This search looks for the pressure at which the lattice parameter a of SnAs (rock salt) hits 5.6470 Å to within 0.0050 Å, using PBE+D3(BJ) as implemented in Quantum ESPRESSO 7.5. Only 0, 1, 2, 3 and 4 GPa are available as settings for a run.

Starting point: 4 GPa, which gives 5.6290 Å. The value so far is too low. Since pressure usually shortens the lattice parameters, the next setting to try is 3 GPa, which gives 5.6491 Å. This is within the tolerance, and the search is complete after two runs. The setting that would give exactly 5.6470 Å lies, by interpolation, near 3.10 GPa.